### A worked search: the Fermi velocity of crystals of space group P-3m1 that contain antimony

Which of 10 crystals of space group P-3m1 that contain antimony had a Fermi velocity of 5.751 ×10⁵ m/s, within 0.200 ×10⁵ m/s? To find out, we calculated the Fermi velocity of one candidate at a time, using PBE in VASP.

We began by looking up the mean nearest-neighbour distance of each candidate, which earlier calculations had already provided. These values are collected here.

```
candidate	mean nearest-neighbour distance (Å)
NiCuSb2	2.6083
CuAuSb2	2.7338
TiMnSb2	2.7500
MnWSb2	2.7367
PtSb2	2.7049
WMoSb2	2.7271
ZnNiSb2	2.6278
NiAgSb2	2.6855
MnCrSb2	2.7335
NbMnSb2	2.7397
```

We used a trend seen in earlier results for crystals of space group P-3m1 that contain antimony: those with a larger mean nearest-neighbour distance mostly had a lower Fermi velocity. This guided which candidate we picked.

1. The first candidate was MnWSb2, and its Fermi velocity came out as 1.747 ×10⁵ m/s.
2. The result was below the target. We therefore picked ZnNiSb2, with a smaller mean nearest-neighbour distance of 2.6278 Å, and got 5.858 ×10⁵ m/s.

Since this matched the target of 5.751 ×10⁵ m/s closely enough, we had found the crystal we wanted.